**Matching a target ionisation energy within a set of films with (010) faces**

The 11 candidates are films with (010) faces, and the aim is an ionisation energy of 5.082 eV within 0.080 eV. Calculations use PBEsol in CP2K 2026.2, one candidate per run. A separate r2SCAN relaxation preceded these calculations.

The candidates and their band gap, taken from earlier calculations:

| candidate | crystal structure | film | band gap (eV) |
|---|---|---|---|
| CsO(010) | Immm | 12.7 Å | 0.8 |
| KClO3(010) | P2_1/m | 8.4 Å | 5.1 |
| KSeCN(010) | Pbcm | 10.0 Å | 3.6 |
| MgZn2O3(010) | Imm2 | 19.4 Å | 1.4 |
| CuAgS(010) | Pnma | 7.9 Å | 1.6 |
| TaVO5(010) | P2_1/m | 5.6 Å | 2.0 |
| Al2In3As3P2(010) | Cm | 6.2 Å | 0.6 |
| Ge2Sb2Te5(010) | Cm | 12.0 Å | 0.5 |
| Sc2HfGeO7(010) | Cm | 4.4 Å | 3.3 |
| NbVO5(010) | Cm | 5.5 Å | 1.8 |
| HgP4(010) | P2_1/c | 15.6 Å | 0.4 |

Among films with (010) faces, a larger band gap has mostly gone with a higher ionisation energy in earlier results. The choice is guided by this.

1. The search starts with Sc2HfGeO7(010), for which an ionisation energy of 5.723 eV is obtained.
2. Since the last value exceeds the target, a candidate with a smaller band gap is chosen. TaVO5(010) (2.0 eV) gives 6.963 eV.
3. The rule of thumb fails for TaVO5(010): its result lies further from the target. The band gap therefore does not decide alone. More candidates follow. Since the last value exceeds the target, a candidate with a smaller band gap is chosen. HgP4(010) (0.4 eV) gives 5.063 eV.

This crystal meets the target. The search was completed in three runs.